**Matching a target minimum direct gap among crystals that contain aluminium**

Among 10 crystals that contain aluminium, which one comes to a minimum direct gap of 3.45 eV, within 0.10 eV? To find out, G0W0@PBE calculations are run in VASP, one crystal at a time. The crystal structures were relaxed beforehand with PBEsol, a different method from the one used for these values. Below, the candidates are listed with their known mean atomic masses.

```
candidate,mean atomic mass (u)
ScAl3N4 (P-43m),22.74
Al2GaAs3 (I-4m2),58.08
AlTlAsP (P3m1),84.31
AlGa5N6 (P3m1),38.30
Al3SbAsP (Imm2),51.43
Al2GaInP4 (Pmm2),45.30
Al4As3P (P-43m),45.46
Al2GaN3 (Immm),27.62
CsAlO2 (Fd-3m),47.97
SrHfAl2O6 (P4/mmm),41.61
```

To choose among the candidates, we use what earlier results show for crystals that contain aluminium: a higher mean atomic mass mostly comes with a smaller minimum direct gap.

First calculated: Al2GaInP4, giving 2.22 eV. That is below the target, so the next candidate has a lower mean atomic mass: Al2GaN3, at 27.62 u. It gives 4.25 eV. From the last two results, a straight line meets the target at a mean atomic mass of roughly 34.59 u. Among those left, AlGa5N6 is nearest with 38.30 u, and its result is 3.42 eV. So this crystal meets the target 3.45 eV, and no further candidates need to be checked.